**Finding a crystal with a given electron affinity among films with (100) faces**

The question here is which of 12 films with (100) faces has an electron affinity of 4.45 eV, to within 0.09 eV. We calculate the electron affinity for one candidate at a time with HSE06@PBE in GPAW. Before these calculations, all structures had been relaxed using PBE. Earlier calculations provide the band gap for every candidate, shown here.

<table>
<tr><th>candidate</th><th>crystal structure</th><th>film</th><th>band gap (eV)</th></tr>
<tr><td>Al2GaAs3(100)</td><td>Imm2</td><td>8.1 Å</td><td>1.8</td></tr>
<tr><td>MgBe2Pb2S5(100)</td><td>C2/m</td><td>12.9 Å</td><td>1.4</td></tr>
<tr><td>MgF2(100)</td><td>rutile</td><td>4.7 Å</td><td>8.6</td></tr>
<tr><td>PbSbBrO2(100)</td><td>I4mm</td><td>3.9 Å</td><td>3.5</td></tr>
<tr><td>Ga2InAsP2(100)</td><td>Imm2</td><td>4.0 Å</td><td>2.5</td></tr>
<tr><td>AlGa2SbAs2(100)</td><td>Imm2</td><td>4.2 Å</td><td>1.7</td></tr>
<tr><td>ZrHfO4(100)</td><td>I-4m2</td><td>8.0 Å</td><td>5.9</td></tr>
<tr><td>LaNbSi2O8(100)</td><td>I-4m2</td><td>10.4 Å</td><td>4.3</td></tr>
<tr><td>Si2Ge3Sn(100)</td><td>Pmn2_1</td><td>6.2 Å, H-capped</td><td>2.1</td></tr>
<tr><td>ZnO(100)</td><td>P4_2/mnm</td><td>8.4 Å</td><td>2.8</td></tr>
<tr><td>BaClF(100)</td><td>P4/nmm</td><td>8.9 Å</td><td>6.4</td></tr>
<tr><td>InAlN2(100)</td><td>Pna2_1</td><td>14.4 Å</td><td>2.0</td></tr>
</table>

In earlier work on films with (100) faces, the electron affinity has generally been smaller where the band gap is larger, so we pick candidates with that in mind. Starting with Si2Ge3Sn(100), the result is 3.00 eV. The result is too low. Choosing a smaller band gap, we take MgBe2Pb2S5(100), whose band gap is 1.4 eV, and get 4.41 eV. That matches the target of 4.45 eV, and the search stops after two runs.